At which biaxial strain in the (100) plane does Ga2Rh5As (Pbam) attain a volume per atom of 14.36 Å³ (tolerance 0.01 Å³)? This is addressed with MACE-MPA-0 calculations performed in MACE. Calculations are available only at the following settings: 0, +0.5, +1 and +1.5 %.

The first setting, 0 %, yields 14.32 Å³. It is known that stretching a crystal usually gives it more volume. As the value so far is too low, the search moves to +0.5 %, which gives 14.37 Å³. With this result inside the tolerance, the search concludes after two runs.